### Target maximum zone-centre phonon frequency without LO shift: a search through crystals that contain gallium

Target: a maximum zone-centre phonon frequency without LO shift of 225.9 cm⁻¹, within 20.0 cm⁻¹. Candidates: 14 crystals that contain gallium. Each is calculated in turn with SevenNet-0+D3(BJ) in SevenNet 0.13.0.

The following table gives each candidate with its mean atomic mass, known beforehand.

\begin{tabular}{lrr}
\hline
candidate & structure & mean atomic mass (u) \\
\hline
Al3Ga4As7 & P1 & 63.16 \\
Ga5InTe6 & Cm & 102.42 \\
AlGaIn2O6 & P-6m2 & 42.23 \\
ScAlGa2O6 & C2/m & 30.74 \\
GaIn4P5 & R3m & 68.39 \\
Lu2AlGaO6 & Cm & 54.26 \\
YScGaN3 & P3m1 & 40.93 \\
TaNbGa2O8 & P2 & 45.11 \\
ScGa6InN8 & R-3m & 43.14 \\
AlGa4As5 & R3m & 68.05 \\
YGa2InO6 & P-3m1 & 43.92 \\
Ga4TeSeS2 & P3m1 & 68.70 \\
GaInTeSe & P3m1 & 97.78 \\
Ga3In5Se5S3 & Pm & 79.64 \\
\hline
\end{tabular}

Earlier results cover crystals that contain gallium. Within this group, the maximum zone-centre phonon frequency without LO shift is mostly lower when the mean atomic mass is higher. This trend guides the next choice.

The first candidate is Al3Ga4As7. Its maximum zone-centre phonon frequency without LO shift comes out as 322.7 cm⁻¹. Since the value is too high, Ga4TeSeS2 follows. Its mean atomic mass of 68.70 u is higher. The calculation gives 291.2 cm⁻¹. A linear estimate from the last two results gives a mean atomic mass of about 80.18 u. The closest remaining candidate is Ga3In5Se5S3, with 79.64 u. Its result is 295.4 cm⁻¹. The step to Ga3In5Se5S3 went the wrong way. The mean atomic mass is therefore not the only factor. Since the value is too high, GaInTeSe follows. Its mean atomic mass of 97.78 u is higher. The calculation gives 239.2 cm⁻¹. This crystal is the one sought. The search ends after four runs.